## Memo: share of S replaced by Te needed to reach a target Debye temperature for Li2S (antifluorite)

The task is to locate the share of S replaced by Te at which Li2S (antifluorite) reaches a Debye temperature of 287 K, with a tolerance of 20 K. Calculations were done with PET-OMAD-S in UPET. Runs are available only at 0, 25, 75 and 100 %.

At 0 %, the starting point, the result is 571 K. Run one was made at the end of the range and returned too high a value. That leaves settings on one side only. 25 % comes next and gives 431 K.

Right direction, but short of the target. Going on to 75 % gives 296 K. The result meets the target (287 K) within tolerance. Search complete.